**Matching a wanted elastic constant C11 within a set of crystals that contain arsenic**

The task is to find a crystal with an elastic constant C11 of 60.40 GPa, within 3.00 GPa. There are 10 crystals that contain arsenic to choose from. We calculate them one by one with PET-OMat-S+D3(BJ) in UPET 0.3.1. The table shows the mean nearest-neighbour distance for each candidate. These values come from earlier calculations.

| candidate | mean nearest-neighbour distance (Å) |
|---|---|
| Ga7Sb3As4 (R3m) | 2.508 |
| In7Sb3As4 (R3m) | 2.694 |
| AlGa4As3P2 (R3m) | 2.396 |
| Al2Ga4Sb3As3 (P3m1) | 2.519 |
| Al7Sb3As4 (R3m) | 2.507 |
| Sc4CdAs4S (R3m) | 2.571 |
| LuCuAsI (P3m1) | 2.491 |
| Cs4CdAsP (R3m) | 3.117 |
| Al5As2P3 (I-4m2) | 2.392 |
| Ga4In2Sb3As3 (P3m1) | 2.549 |

Among crystals that contain arsenic, a larger mean nearest-neighbour distance mostly goes with a lower elastic constant C11. Earlier results show this. It guides our choice.

1. The search begins with Ga7Sb3As4, which gives 104.42 GPa.
2. Too high. We need a larger mean nearest-neighbour distance, so we take In7Sb3As4 (2.694 Å). It gives 77.69 GPa.
3. The value is above the target. Next comes Cs4CdAsP, whose mean nearest-neighbour distance is larger at 3.117 Å. The result is 22.06 GPa.

No crystal was found. The wanted mean nearest-neighbour distance lies between 2.694 Å and 3.117 Å, judging by the results and the rule that guided the search. The untried candidates all fall outside this range. The closest was In7Sb3As4, with 77.69 GPa.